**Reaching a target density for GaInSbP (R3m) by adjusting the biaxial strain in the (0001) plane**

Which biaxial strain in the (0001) plane gives GaInSbP (R3m) a density of 5.15 g/cm³? We accept any result within 0.01 g/cm³. To find out, we run PBEsol calculations in VASP. Only the following settings can be chosen for a run: -1.5, -0.75, 0, +0.75 and +1.5 %.

Let us start with 0 %. The result is 5.21 g/cm³.

The current value is too high. Here the physics helps, since stretching a crystal usually lowers its density. The next setting is therefore +0.75 %. It gives 5.15 g/cm³. The result is close enough to the target of 5.15 g/cm³. We can stop the search now.